Which of 9 crystals of space group R-3m has a maximum zone-centre phonon frequency without LO shift of 448.24 cm⁻¹, within 20.00 cm⁻¹? The maximum zone-centre phonon frequency without LO shift is determined for one candidate at a time with SevenNet 0.13.0 using SevenNet-l3i5.

For each of the candidates, the mean nearest-neighbour distance has already been calculated in earlier work, and these values are collected in the table below.

```
candidate    mean nearest-neighbour distance (Å)
ZnPbSe2                                   2.8178
ZnPbS2                                    2.7016
Ge2TeS3                                   2.5130
ZnPbTe2                                   3.0139
Cs4NbTlBr12                               2.9072
Mg2AlGa3O8                                1.9709
Al2Cu3Ag3                                 2.5594
Ge3Sn3N8                                  2.0067
NbCrN2                                    2.0854
```

Earlier results for crystals of space group R-3m point to a common trend: where the mean nearest-neighbour distance is larger, the maximum zone-centre phonon frequency without LO shift is mostly lower. This relation guided the choice of candidates. The first calculation, for NbCrN2, returns 597.71 cm⁻¹. Because the last value is too high, Al2Cu3Ag3 is chosen next for its larger mean nearest-neighbour distance of 2.5594 Å, yielding 240.89 cm⁻¹. Since the target is undershot, the next candidate is Ge2TeS3, whose mean nearest-neighbour distance is smaller at 2.5130 Å, and it returns 305.86 cm⁻¹. Taken together, the results obtained so far and the rule that guided the search place the desired crystal at a mean nearest-neighbour distance between 2.0854 Å and 2.5130 Å, yet none of the untried candidates falls within that window. The closest value came from Ge2TeS3, at 305.86 cm⁻¹.